We search 12 crystals of space group P4/nmm for one whose bulk modulus equals 151.0 GPa within 5.0 GPa. Each candidate requires a calculation with PBE, carried out in Quantum ESPRESSO 7.5. The following table gives the mean nearest-neighbour distance of the candidates, as obtained in earlier calculations.

```
candidate,mean nearest-neighbour distance (Å)
LaIO,2.7691
YInN2,2.3036
CoCu,2.4732
ZrSiSe,2.7037
LiBeAs,2.4434
HfSiSe,2.6976
CoAg,2.5701
LaZnPO,2.4376
ScInN2,2.2477
InBi,3.1787
LaClO,2.6622
LiBeP,2.3429
```

The choice is guided by earlier results for crystals of space group P4/nmm, which show that those with a larger mean nearest-neighbour distance mostly have a lower bulk modulus.

The first candidate is ScInN2, and its bulk modulus comes out as 176.9 GPa.

The result exceeds the target. The next candidate therefore has a larger mean nearest-neighbour distance: LiBeP (2.3429 Å), which gives 63.0 GPa.

The last two results indicate, by a linear estimate, a mean nearest-neighbour distance of roughly 2.2693 Å. Among those left, YInN2 with 2.3036 Å is nearest, and its result is 153.1 GPa.

The result falls within the tolerance, and the search among the crystals stops here after three runs.